The task is to find the biaxial strain in the (100) plane that brings the strain normal to the plane of Ni3PtGe4 (Pm) to -0.568 %, within 0.100 %. Calculations with PET-OMat-S in UPET answer it. We restrict the search to -1, -0.5, +0.5 and +1 %, since the setup allows runs at these settings only.

We begin with a run at +1 %, which gives -1.244 %. The last run leaves the value too low. It is known that a crystal that is stretched in a plane usually gets thinner across it. Accordingly, the next run takes +0.5 %, giving -0.603 %. This falls within the tolerance, which completes the search in two runs.